### Candidate search for a specified elastic constant C44 among crystals that contain cadmium

This search looked for a crystal among 14 crystals that contain cadmium whose elastic constant C44 was 27.6 GPa to within 1.0 GPa. Each candidate was calculated separately with PET-OMAD-S in UPET 0.3.1.

For each candidate, volume per atom was available from earlier calculations and is shown here.

\begin{tabular}{lrr}
\hline
candidate & structure & volume per atom (Å³) \\
\hline
CdGeSbP & R3m & 26.59 \\
CdGeAs2 & I-42d & 25.02 \\
Zn2CdTeS2 & P3m1 & 23.91 \\
K4CdAs2 & R-3m & 37.42 \\
MgCd3Te4 & P-4m2 & 34.02 \\
Cd6Te2SeS3 & P3m1 & 28.28 \\
Mg2Cd4Te3Se3 & P3m1 & 30.63 \\
Cd6TeSe5 & R3 & 29.09 \\
Mg2ZnCd2Te5 & R3m & 32.60 \\
Ta2CdMo & Heusler & 17.32 \\
Zn2Cd4Te3Se3 & P3m1 & 29.11 \\
Cd4TeS3 & R-3m & 21.39 \\
TlCd2AgSe4 & I-42m & 28.26 \\
Cd8Te3Se4S & P3m1 & 29.90 \\
\hline
\end{tabular}

Among crystals that contain cadmium, a larger volume per atom had mostly gone with a lower elastic constant C44 in earlier results, and the choice was guided by this.

Cd6TeSe5 was calculated first and gave 12.2 GPa.

The value was too low. The search moved to a smaller volume per atom with Cd4TeS3 (21.39 Å³), which gave 35.7 GPa.

A straight line through the last two results put the target at a volume per atom of about 24.04 Å³. Of the remaining candidates, Zn2CdTeS2 came nearest, with 23.91 Å³, and it gave 19.7 GPa.

Outcome of the search: no match. Following the results and the rule used to choose candidates, the volume per atom of the wanted crystal was expected to lie between 21.39 Å³ and 23.91 Å³. No untried candidate was in that window. The closest value, 19.7 GPa, came from Zn2CdTeS2.